### Finding the biaxial strain in its plane at which GaInSe2 (single layer) reaches the wanted minimum direct gap

We want to know at which biaxial strain in its plane the minimum direct gap of GaInSe2 (single layer) comes to 2.603 eV, give or take 0.040 eV. The calculations were done with GLLB-SC in GPAW. The structures used here come from an earlier relaxation with PBEsol, not with the method used for these values. Keep in mind that we can run it at 0, +1, +2 and +3 %, and at no other setting.

The first setting tried was 0 %, and it gave 3.077 eV.

Next comes +2 %, with a result of 2.591 eV. The reason for this choice is that the first run, at an end of the available settings, gave a value that was too high, which leaves only one side open. That meets the target within the tolerance, so there was no need to go further. In all, the search used two runs.